Which of the 12 aluminium vacancies has a defect formation energy of 4.45 eV? A result within 0.40 eV is accepted, and the defect formation energy is obtained for each candidate separately from PBE calculations in VASP.

The following values of the outward shift of the neighbours are available from earlier calculations.

\begin{tabular}{lrrr}
\hline
candidate & crystal structure & defect & mean outward shift of neighbours (Å) \\
\hline
Al3As2P & Imm2 & Al vacancy (next to 3 As and 1 P), cell of 29 atoms & -0.13 \\
Al3GaO6 & Cm & Al vacancy (site 3 of 3), cell of 29 atoms & 0.24 \\
ScAlInN3 & P3m1 & Al vacancy, cell of 23 atoms & 0.15 \\
Ta2Al5Ag & P4/mmm & Al vacancy (next to 8 Al and 4 Ta), cell of 31 atoms & -0.02 \\
Al8AsP7 & R3m & Al vacancy (site 2 of 8), cell of 47 atoms & -0.05 \\
Al4AsP3 & P-43m & Al vacancy, cell of 31 atoms & -0.05 \\
Al5Co4Ni & P4/m & Al vacancy (8-fold site), cell of 29 atoms & -0.01 \\
AlInSbAs & P222\_1 & Al vacancy, cell of 31 atoms & -0.28 \\
NbAlO4 & Cmmm & Al vacancy, +2\% biaxial strain in the (001) plane, cell of 23 atoms & 0.23 \\
Al2Pd3 & I4/mmm & Al vacancy, cell of 24 atoms & -0.03 \\
Al2Ga3InN6 & P3m1 & Al vacancy (site 1 of 2), cell of 35 atoms & 0.33 \\
AlCu & P-1 & Al vacancy (next to 3 Al and 8 Cu), cell of 29 atoms & -0.03 \\
\hline
\end{tabular}

Earlier results for aluminium vacancies show a tendency for a larger outward shift of the neighbours to go with a higher defect formation energy, and this tendency guides the search. The Al vacancy in Al2Ga3InN6 is calculated first. The result is 8.32 eV. As the result is too high, the Al vacancy in ScAlInN3 is taken next, its outward shift of the neighbours of 0.15 Å being smaller. The calculation gives 7.04 eV. If the last two results are joined by a straight line, the target corresponds to an outward shift of the neighbours of roughly -0.21 Å. Among those not yet calculated, the Al vacancy in AlInSbAs (-0.28 Å) is nearest, and the result is 2.59 eV. A straight line through the last two results puts the target at an outward shift of the neighbours of about -0.10 Å. Of the remaining candidates, the Al vacancy in Al3As2P comes nearest (-0.13 Å), and it gives 4.19 eV. The search is concluded here, as this crystal gives the required value.